**Finding the biaxial strain in the (010) plane that gives Ni2SiGe (Pmc2_1) the volume per atom I want**

The aim is to locate the biaxial strain in the (010) plane for which the volume per atom of Ni2SiGe (Pmc2_1) comes to 12.852 Å³ within 0.010 Å³, using PBE in VASP. Runs are only possible at -1, -0.5, 0, +0.5 and +1 %, so the answer has to come from one of those settings.

A first calculation at 0 % comes out at 12.982 Å³.
Because stretching a crystal usually gives it more volume, a result that is too high points toward −1 %. Running that setting gives 12.849 Å³.
That falls within the tolerance, so no further runs are needed.